Search across crystals of space group Cc for a given band gap

This workflow searches 14 crystals of space group Cc for a band gap of 3.13 eV, accepting results within 0.10 eV. Each candidate is calculated in turn with r2SCAN in GPAW.

Each candidate's formation energy has already been calculated. The values are summarised in the table below.

\begin{tabular}{lr}
\hline
candidate & formation energy (eV/atom) \\
\hline
SiGeSnTe6 & -0.0319 \\
TiSiN2O & -1.8442 \\
SiGeSnO6 & -2.1332 \\
Si3Ge3N8 & -0.6810 \\
YNbCd2O6 & -2.4286 \\
Cu2HgPbSeS3 & -0.3055 \\
YMg2NbO6 & -3.1090 \\
SiGeSnS6 & -0.5086 \\
AlGa2Sb3 & -0.2542 \\
Na3BSe2S & -1.0236 \\
SiGeSnSe6 & -0.3627 \\
YZnSiN3 & -1.1945 \\
InCuSeS & -0.6085 \\
ZnSnAsP & -0.2769 \\
\hline
\end{tabular}

Among crystals of space group Cc, a higher formation energy has mostly gone with a smaller band gap in earlier results. The search uses this to decide which candidate to try.

The calculation for YZnSiN3, the first candidate, yields a band gap of 2.57 eV. As the value falls short of the target, a crystal with a lower formation energy is chosen next. This is TiSiN2O, at -1.8442 eV/atom, and the result is 2.83 eV. From the last two results, a linear estimate places the target at about -2.5939 eV/atom in formation energy. Among those left, YNbCd2O6 is nearest, with -2.4286 eV/atom, and returns 3.09 eV. This crystal meets the target of 3.13 eV, which concludes the search after three runs.